**Data on TiRu2Mo (P4/mmm): strain along [001] under uniaxial stress and the resulting density**

This section records a search for the strain along [001] under uniaxial stress that brings the density of TiRu2Mo (P4/mmm) to 9.761 g/cm³, with a tolerance of 0.004 g/cm³. All runs use PBE in GPAW 26.7.0. Calculations are available only at the following settings: 0, +1, +2 and +3 %.

At +3 %, the first run yields 9.680 g/cm³. As the result to date is too low, and because stretching a crystal usually lowers its density, the search moves to +2 %. This gives 9.705 g/cm³. A linear estimate from the last two runs puts the target at about -0.2 %. The closest setting available is 0 %, and it gives 9.760 g/cm³. That is close enough to 9.761 g/cm³, and no further runs are made. In total three runs were needed.

For reference, the runs described above are tabulated here in the order in which they were performed.

```json
[
  {"strain (%)": 3, "density (g/cm³)": 9.680},
  {"strain (%)": 2, "density (g/cm³)": 9.705},
  {"strain (%)": 0, "density (g/cm³)": 9.760}
]
```